Locating a chosen density among crystals that contain molybdenum

Which of 15 crystals that contain molybdenum has a density of 6.4 g/cm³, within 0.5 g/cm³? To find out, the density is calculated with PET-MAD-S 1.6 in UPET 0.3.1 for one candidate at a time.

Already available for all candidates is the mean atomic mass, listed in the following table.

```json
[
  {"candidate": "Ti2MoSnS8", "structure": "C2/m", "mean atomic mass (u)": 47},
  {"candidate": "W2MoO9", "structure": "P4/mmm", "mean atomic mass (u)": 51},
  {"candidate": "TaMo5N6", "structure": "C2/m", "mean atomic mass (u)": 62},
  {"candidate": "Ta2MoCN2", "structure": "Amm2", "mean atomic mass (u)": 83},
  {"candidate": "Pd2Mo", "structure": "Immm", "mean atomic mass (u)": 103},
  {"candidate": "Na4WMoO8", "structure": "F-43m", "mean atomic mass (u)": 36},
  {"candidate": "TiNbMoSi6", "structure": "P2", "mean atomic mass (u)": 45},
  {"candidate": "W3Mo", "structure": "R-3m", "mean atomic mass (u)": 162},
  {"candidate": "WMoSi3Ge", "structure": "Amm2", "mean atomic mass (u)": 73},
  {"candidate": "Ta5MoC6", "structure": "P-3m1", "mean atomic mass (u)": 89},
  {"candidate": "Pt2Mo", "structure": "Immm", "mean atomic mass (u)": 162},
  {"candidate": "MoSi2", "structure": "I4/mmm", "mean atomic mass (u)": 51},
  {"candidate": "GaMo6As", "structure": "Pm-3", "mean atomic mass (u)": 90},
  {"candidate": "Ru11Mo", "structure": "R32", "mean atomic mass (u)": 101},
  {"candidate": "MoPb2O5", "structure": "C2/m", "mean atomic mass (u)": 74}
]
```

Among crystals that contain molybdenum, a higher mean atomic mass has mostly gone together with a higher density in earlier results, and the search makes use of this. The search starts with MoPb2O5. Its density is 7.0 g/cm³. Above the target as it is, this result calls for a crystal with a lower mean atomic mass. The choice falls on WMoSi3Ge, with 73 u, which gives 8.8 g/cm³. Here the rule of thumb fails, as the value for WMoSi3Ge has moved away from the target. Other factors besides the mean atomic mass must play a part, and further candidates are needed. Since the value exceeds the target, the search moves to W2MoO9, whose mean atomic mass of 51 u is lower. Its result is 6.2 g/cm³. Since this falls within the tolerance, the search is complete and this crystal is the answer.